Searching films that contain tin for a crystal of given ionisation energy

Which of 11 films that contain tin has an ionisation energy of 4.699 eV, within 0.080 eV? The ionisation energy is computed one candidate at a time with r2SCAN in VASP. The crystal structures used here were relaxed with LDA first. The band gap of every candidate is already known from previous calculations:

```
candidate,crystal structure,film,band gap (eV)
GeSnS2(010),Cm,7.7 Å,0.95
TiSnO4(100),I-4m2,7.6 Å,3.38
BaSnPbO4(001),–,"13 Å, Pb at the surface",2.83
ZrSnS4(110),Imma,5.1 Å,1.29
SiSn(100),Pmma,"16.6 Å, H-capped",0.82
Ba2SnO4(001),–,"13 Å, Ba at the surface",3.16
MgSnO3(0001),R-3,18.6 Å,3.75
GeSn(10-10),wurtzite,"11.1 Å, H-capped",0.85
NaSnP(11-20),P6_3mc,5.8 Å,1.10
Sn2Pb3S5(001),–,"15 Å, Sn at the surface",0.73
BaSrSnO4(001),–,"13 Å, Sr at the surface",3.51
```

The choice uses a trend from earlier results for films that contain tin: where the band gap is larger, the ionisation energy is mostly higher too. Starting with Sn2Pb3S5(001): 4.588 eV. As the value fell short of the target, GeSn(10-10), whose band gap is larger at 0.85 eV, was calculated next and gave 4.475 eV. The result of GeSn(10-10) moved away from the target, so the band gap is only part of the picture. As the value fell short of the target, GeSnS2(010), whose band gap is larger at 0.95 eV, was calculated next and gave 4.748 eV. So this one matches 4.699 eV, and the search ends here.